Adjusting the biaxial strain in the (0001) plane to reach a target mean nearest-neighbour distance in Ta2C (CdI2 type)

Here it is shown how the biaxial strain in the (0001) plane can be found at which the mean nearest-neighbour distance of Ta2C (CdI2 type) equals 2.1798 Å to within 0.0020 Å. Each run is a calculation with PBE in VASP. The choice of settings is limited, since a run can be set up only at -2, -1, 0, +1 and +2 %.

The first run is made at 0 %, and a value of 2.1970 Å is obtained. The result obtained so far is too high. This can be corrected by using the fact that stretching a crystal usually moves its atoms apart. On that basis -1 % is chosen, giving 2.1879 Å. A straight line through the last two runs reaches the target at about -1.9 %. The nearest setting available is -2 %, where 2.1790 Å is obtained. The required accuracy has been reached, and the search is finished with three runs.

A complete list of the runs, in the order in which they were made, is given below.

| strain (%) | mean nearest-neighbour distance (Å) |
|---|---|
| 0 | 2.1970 |
| -1 | 2.1879 |
| -2 | 2.1790 |